**Mean nearest-neighbour distance of Al2Pt (antifluorite) as a function of thickness of a film with (111) faces**

The aim is to find the thickness of a film with (111) faces for which Al2Pt (antifluorite) has a mean nearest-neighbour distance of 2.492 Å, with a tolerance of 0.002 Å. Each run is a calculation with PET-OMAD-S in UPET. Calculations are available only at the following settings: 3.4, 6.8, 10.2 and 13.6 Å.

A first calculation at 3.4 Å yields 2.478 Å.

The first run was made at an extreme setting, and the result was below the target. Only one side of the range is left to try. With 6.8 Å the value is 2.491 Å. With this result the target of 2.492 Å is met, and the search ends.